**Control of the density of Ba2Ag2SeC (P-6m2) by pressure**

The target is a density of 6.41 g/cm³ ± 0.01 g/cm³ for Ba2Ag2SeC (P-6m2). The required pressure is found from PBE runs in SIESTA. Calculations are available only at 0, 0.5, 1 and 1.5 GPa.

The first run, at 0 GPa, gives 6.28 g/cm³.

The result so far is too low. Given that pressure raises the density, 0.5 GPa is run next and yields 6.35 g/cm³.

The last two results, joined by a straight line, meet the target near 0.93 GPa. At 1 GPa, the closest available setting, the value is 6.41 g/cm³.

This meets the target of 6.41 g/cm³ within tolerance, ending the search after three runs.

All runs described above are listed below in the order performed.

\begin{tabular}{lr}
\hline
pressure (GPa) & density (g/cm³) \\
\hline
0 & 6.28 \\
0.5 & 6.35 \\
1 & 6.41 \\
\hline
\end{tabular}